Which of 10 films that contain silver comes to an ionisation energy of 4.79 eV, within 0.04 eV, was determined through successive PBEsol calculations in GPAW, one candidate per run. The table below lists the candidates together with their band gap, taken from earlier calculations.

```
candidate       crystal structure                     film  band gap (eV)
GaAgAsBr(010)                  Cc                   12.5 Å          0.657
AgBiSCl2(100)                Cmcm                    4.0 Å          2.037
RhAgO2(10-10)            P6_3/mmc                    5.3 Å          0.199
Na2Ag3Cl5(010)               C2/m                    5.9 Å          1.966
AgAuS(100)                   Cmcm                    8.9 Å          1.050
Ag2GeTeS2(010)               Imm2                    5.9 Å          0.393
AgAuTe(100)                  Cmcm                    8.8 Å          0.554
NaAgO(110)           half-Heusler                    3.9 Å          0.773
TlAgSe2(11-20)                R3m                    4.3 Å          0.970
Li3Ag2I5(110)                   –  10 Å, Ag at the surface          1.704
```

Earlier results for films that contain silver show that those with a larger band gap mostly have a higher ionisation energy, and this trend guided the choice. The first candidate is AgAuTe(100), whose ionisation energy comes out as 4.88 eV. Since the value exceeds the target, the next candidate is Ag2GeTeS2(010), whose band gap is smaller at 0.393 eV. Its result is 5.04 eV. The result for Ag2GeTeS2(010) moved away from the target, contrary to the rule of thumb, which shows that the band gap is not the only factor. Since the value exceeds the target, the next candidate is RhAgO2(10-10), whose band gap is smaller at 0.199 eV. Its result is 4.80 eV. Its result meets the target of 4.79 eV within the tolerance, which identifies it as the crystal sought.